Goal: find the share of Nb replaced by W that brings the lattice parameter a of Nb (bcc) to 3.205 Å, give or take 0.006 Å. Method: PBE, code: VASP. Only 0, 25, 50, 75 and 100 % are available as settings for a run.

Our first setting is 100 %. It gives 3.186 Å. With the first run at an end of the range and its value too low, there is just one side left to search. Next in line is 75 %, giving 3.209 Å. The result lies within the tolerance, and we stop the search at this point. The setting that would give exactly 3.205 Å lies, by interpolation, near 79.3 %.